**Finding a target effective hole mass among crystals that contain mercury**

Among 11 crystals that contain mercury, one with an effective hole mass of 0.851 mₑ (tolerance 0.040 mₑ) is wanted. Candidates are calculated singly with PBE+D3(BJ) in VASP.

The minimum direct gap of each candidate is known from earlier calculations:

```json
[
  {"candidate": "ZnHgCl4", "structure": "P-4m2", "minimum direct gap (eV)": 2.3},
  {"candidate": "ZnHgS2", "structure": "P3m1", "minimum direct gap (eV)": 0.4},
  {"candidate": "ZnHgI4", "structure": "P-4m2", "minimum direct gap (eV)": 1.5},
  {"candidate": "HgO", "structure": "Pnma", "minimum direct gap (eV)": 1.5},
  {"candidate": "MgZn2HgTe4", "structure": "P-4m2", "minimum direct gap (eV)": 0.8},
  {"candidate": "HgS", "structure": "P3_221", "minimum direct gap (eV)": 1.3},
  {"candidate": "ZnHg2Se3", "structure": "C2", "minimum direct gap (eV)": 0.9},
  {"candidate": "MgHgS2", "structure": "P3m1", "minimum direct gap (eV)": 0.8},
  {"candidate": "CdHgBr4", "structure": "P-4m2", "minimum direct gap (eV)": 1.7},
  {"candidate": "CdHgBr2Cl2", "structure": "P2_1/m", "minimum direct gap (eV)": 2.1},
  {"candidate": "CdHgI4", "structure": "P-4m2", "minimum direct gap (eV)": 1.5}
]
```

For crystals that contain mercury, earlier results link a larger minimum direct gap to a larger effective hole mass in most cases. This trend guides which candidate is tried next.

Starting with ZnHgS2, we obtain an effective hole mass of 0.200 mₑ.

Too low. The next candidate, ZnHgI4, has a larger minimum direct gap of 1.5 eV and gives 0.552 mₑ.

That is too low, so a crystal with a larger minimum direct gap comes next: CdHgBr2Cl2, with a minimum direct gap of 2.1 eV. It gives 1.199 mₑ.

Joining the last two results by a straight line gives a minimum direct gap of about 1.8 eV. CdHgBr4, with 1.7 eV, is nearest among those left and yields 0.758 mₑ.

Status: no hit. The results collected so far and the search rule narrow the minimum direct gap of the wanted crystal to between 1.7 eV and 2.1 eV. None of the candidates not yet run lies inside this window. The closest value was 0.758 mₑ, for CdHgBr4.